For In3BiAsP (Pm), the biaxial strain in the (001) plane giving a strain normal to the plane of 1.740 % within 0.200 % is located with SevenNet-0 calculations in SevenNet. The settings available for runs are limited to -1.6, -0.8, +0.8 and +1.6 %.

At −0.8 %, a value of 0.819 % is obtained. It is known that a crystal that is stretched in a plane usually gets thinner across it. With the current value too low, −1.6 % was therefore chosen next, and 1.621 % was obtained. With this, 1.740 % is matched within the tolerance after two runs, and the search is closed.